Which of 9 crystals that contain arsenic reaches a basal-plane product of resistivity and mean free path of 15.60 ×10⁻¹⁶ Ω m², within 0.60 ×10⁻¹⁶ Ω m²? r2SCAN calculations in the unnamed code test one candidate at a time. From earlier calculations, the candidates have the following Fermi velocities:

```
candidate	structure	mean Fermi velocity (×10⁵ m/s)
TaAs2	I4/mmm	9.304
Sc2AsSe	R-3m	5.638
Nb2AsP	P-6m2	3.429
SnAs	I4mm	14.003
AsTe2	CdI2 type	9.881
Al2AsP	R-3m	6.886
ZrAs	NiAs type	4.644
HfTiAsC	P3m1	2.841
ZrHfAsC	P3m1	3.274
```

Among crystals that contain arsenic, those whose Fermi velocity is higher have mostly shown a smaller basal-plane product of resistivity and mean free path in earlier results. The search uses this as a guide. The first candidate, AsTe2, gives 7.76 ×10⁻¹⁶ Ω m². To go up, the next choice is TaAs2, whose Fermi velocity of 9.304 ×10⁵ m/s is lower. It gives 7.49 ×10⁻¹⁶ Ω m². Against the rule of thumb, TaAs2 lands further from the target. The Fermi velocity alone does not decide the result, and the search continues. Since the result falls short of the target, the next candidate is chosen with a lower Fermi velocity. This is Al2AsP, with a Fermi velocity of 6.886 ×10⁵ m/s, and its calculation yields 15.19 ×10⁻¹⁶ Ω m². The result meets the target of 15.60 ×10⁻¹⁶ Ω m², which ends the search with this crystal.